The aim is to find, among 10 crystals of four elements, one with a mean nearest-neighbour distance of 1.8818 Å ± 0.0400 Å. Candidates are calculated one by one with CHGNet 0.3.0+D3(BJ) in the chgnet package.

We already have the mean atomic mass for every candidate, as follows.

\begin{tabular}{lr}
\hline
candidate & mean atomic mass (u) \\
\hline
Cs2InAuBr6 (Fm-3m) & 105.7 \\
ZrHfW2O10 (P1) & 57.0 \\
KLiBi2O6 (R32) & 56.0 \\
Li2TaVO6 (R3) & 34.2 \\
Ga4In4Se7S (Pm) & 82.7 \\
Al4Te2SeS (P3m1) & 59.3 \\
ZrHfMo2O8 (P2/m) & 49.1 \\
Sr2TiSnO6 (I4/m) & 43.8 \\
Zr2TiPb3O9 (Cm) & 66.4 \\
Cs2AgBiCl6 (Fm-3m) & 79.5 \\
\hline
\end{tabular}

For crystals of four elements, a higher mean atomic mass mostly goes with a larger mean nearest-neighbour distance. The choice of candidate follows this.

The first candidate is Ga4In4Se7S. Its mean nearest-neighbour distance comes out at 2.5274 Å.

The result exceeds the target. We move to ZrHfMo2O8, with a lower mean atomic mass of 49.1 u, and get 2.1705 Å.

This is too high. A crystal with a lower mean atomic mass is next: Li2TaVO6, with 34.2 u. It gives 1.8865 Å.

This crystal matches the target. No further candidates are needed.